**Search over biaxial strain in the (001) plane for a chosen volume per atom of Mg2TeSe (I-42d)**

The volume per atom of Mg2TeSe (I-42d) depends on the biaxial strain in the (001) plane. The aim is a value of 29.316 Å³, within 0.040 Å³. The runs use PBEsol in the unnamed code. Calculations are available only at -2.4, -1.2, 0, +1.2 and +2.4 %.

A first calculation at 0 % yields 29.537 Å³. A result that is too high calls for a change of setting. The change is chosen because stretching a crystal usually gives it more volume. -1.2 % is taken next. It yields 29.313 Å³.

This is within the tolerance. The search ends here. By interpolation, the setting for exactly 29.316 Å³ is about -1.18 %.